This section searches 9 crystals with the wurtzite structure for a minimum direct gap of 4.53 eV within 0.20 eV, calculating one candidate after another with SCAN in VASP. Before the calculations reported here, each structure was relaxed using PBE. The following table gives the known mean atomic mass of all candidates.

<table>
<tr><th>candidate</th><th>mean atomic mass (u)</th></tr>
<tr><td>InP</td><td>73</td></tr>
<tr><td>SiC</td><td>20</td></tr>
<tr><td>ZnO</td><td>41</td></tr>
<tr><td>SiSn</td><td>73</td></tr>
<tr><td>CdS</td><td>72</td></tr>
<tr><td>SiGe</td><td>50</td></tr>
<tr><td>AlN</td><td>20</td></tr>
<tr><td>BN</td><td>12</td></tr>
<tr><td>GaN</td><td>42</td></tr>
</table>

The choice is guided by earlier results for crystals with the wurtzite structure, in which a higher mean atomic mass was mostly accompanied by a smaller minimum direct gap.

Starting with SiSn, the calculated minimum direct gap is 0.29 eV.

The value is below the target, which calls for a lower mean atomic mass. GaN, at 42 u, gives 2.00 eV.

Since the value lies below the target, SiC is chosen for its lower mean atomic mass of 20 u. It yields 4.43 eV.

With this result the crystal matches the target of 4.53 eV within the tolerance, and the search stops.